### Finding the pressure that gives LiICl2 (R-3m) a chosen density

We seek the pressure at which LiICl2 (R-3m) has a density of 3.1 g/cm³, to within 0.1 g/cm³, and we use PBE+D4 in CP2K 2026.2 to find it. Our calculations admit no settings other than 0, 1.5, 3 and 4.5 GPa.

We begin at 3 GPa and obtain 3.3 g/cm³.

The value so far is too high. Since pressure raises the density, the next run moves to 1.5 GPa, which gives 3.0 g/cm³.

With this value inside the tolerance, the search stops. It takes two runs in all.

Interpolation places the setting for exactly 3.1 g/cm³ at about 2.00 GPa.